### Search among crystals of space group R-3m for a target effective electron mass

This entry searches 8 crystals of space group R-3m for an effective electron mass of 0.73 mₑ within 0.01 mₑ. Each candidate is calculated in turn with PBEsol+D3(BJ) in SIESTA. Earlier calculations provide the band gap for all candidates, as shown here.

```json
[
  {"candidate": "SrCa2P2O8", "band gap (eV)": 5.403},
  {"candidate": "BaCaC2O6", "band gap (eV)": 4.298},
  {"candidate": "KLaS2", "band gap (eV)": 2.342},
  {"candidate": "BaZnC2O6", "band gap (eV)": 3.032},
  {"candidate": "LaAgF4", "band gap (eV)": 2.372},
  {"candidate": "BaCdC2O6", "band gap (eV)": 2.661},
  {"candidate": "KLaTe2", "band gap (eV)": 1.331},
  {"candidate": "Mg2SeS", "band gap (eV)": 2.001}
]
```

Within crystals of space group R-3m, earlier data link a larger band gap with a larger effective electron mass in most cases. This guides the choice, and the rule is not applied beyond crystals of space group R-3m.

The first candidate is Mg2SeS, with an effective electron mass of 0.30 mₑ.

This is too low, so a crystal with a larger band gap is next: BaCaC2O6, with 4.298 eV. It gives 0.73 mₑ.

This crystal is the one sought, and the search ends after two runs.